## Screening crystals that contain aluminium for a target bulk modulus

The question is which of 16 crystals that contain aluminium has a bulk modulus of 185.6 GPa, to within 6.0 GPa. The bulk modulus is calculated for one candidate at a time with LDA in CP2K 2026.2. The formation energy of each candidate is known from earlier calculations:

```
candidate                  formation energy (eV/atom)
Al2GaAs3 (P3m1)                                 -0.44
Al4As3P (P-43m)                                 -0.53
Al4TeSe2S (R3m)                                 -0.66
YAlO3 (Imma)                                    -3.71
Al4AsP3 (P3m1)                                  -0.59
Al3GaH12 (R-3m)                                 -0.08
AlGa2InSb4 (Pm)                                 -0.14
AlIn2AsP2 (I-4m2)                               -0.33
Al2SeS (P-6m2)                                  -0.84
Ca3Al (Fm-3m)                                   -0.06
AlGaO3 (cubic perovskite)                       -1.86
AlGa2SbAs2 (Imm2)                               -0.27
Al2InAs2P (I-4m2)                               -0.42
AlInBSb3 (Cc)                                    0.14
Al3Ga3Sb2As3P (P31m)                            -0.33
Al2Ge2Te5 (P-3m1)                               -0.24
```

Previous results suggest that, for crystals that contain aluminium, the bulk modulus is mostly lower where the formation energy is higher. Candidates are picked with this in mind. The calculation for Al4AsP3, the first candidate, gives 84.8 GPa. That is too low, so a crystal with a lower formation energy is next: AlGaO3, whose formation energy is -1.86 eV/atom. It gives 189.4 GPa. This crystal meets the target of 185.6 GPa, so no further candidates need checking.